We looked for a crystal with a substitution energy of -1.0 eV, within 0.2 eV, among 14 phosphorus-doped crystals. Each candidate was calculated in turn with SevenNet-0 in SevenNet.

Earlier calculations had already given the change in volume per atom for every candidate. These values are collected below.

| candidate | crystal structure | defect | change in volume (%) |
|---|---|---|---|
| In2SnTe | I-42d | P-doped, cell of 32 atoms | -1.2 |
| Hf6O | P-31c | P-doped, cell of 42 atoms | 1.3 |
| IrO2 | P4_2/mnm | P-doped, cell of 24 atoms | 2.9 |
| GaAlN2 | R3m | P-doped, cell of 28 atoms | 5.3 |
| CsHSO4 | P2_1/c | P-doped, cell of 28 atoms | 6.3 |
| Zr5Al2C3 | R-3m | P-doped, cell of 30 atoms | 2.5 |
| MgZnO2 | C2/m | P-doped, cell of 32 atoms | 4.8 |
| HfN | rock salt | P-doped, cell of 32 atoms | 3.2 |
| LiO | P6_3/mmc | P-doped, cell of 32 atoms | 5.4 |
| Mg7ZnO8 | P2/m | P-doped, cell of 32 atoms | 5.5 |
| MgGe2O5 | Pc | P-doped, cell of 32 atoms | 2.0 |
| FeSb | Cmcm | P-doped, cell of 32 atoms | -1.7 |
| ZrNbCN | P4/mmm | P-doped, +3.6% biaxial strain in the (001) plane, cell of 32 atoms | 1.9 |
| ZnCdO2 | P3m1 | P-doped, cell of 32 atoms | 3.4 |

For phosphorus-doped crystals, earlier work had found that the substitution energy tended to be higher when the change in volume per atom was larger. This served as a guide in choosing candidates.

The first candidate was P-doped Zr5Al2C3, whose substitution energy came out at -0.4 eV. As the value was above the target, P-doped ZrNbCN was calculated next, having a smaller change in volume per atom, 1.9 %. It gave 0.0 eV. The result for P-doped ZrNbCN moved away from the target, against the rule of thumb, so the change in volume per atom was not all that counted. The search went on. As the value was above the target, P-doped Hf6O was calculated next, having a smaller change in volume per atom, 1.3 %. It gave 4.2 eV. For P-doped Hf6O, the value moved away from the target rather than toward it. This showed that the change in volume per atom did not decide everything, and the search was continued. Since the result was too high, the search moved to P-doped FeSb, a crystal with a smaller change in volume per atom of -1.7 %. Its value was -1.0 eV. This crystal was therefore the one sought, and the search ended after four runs.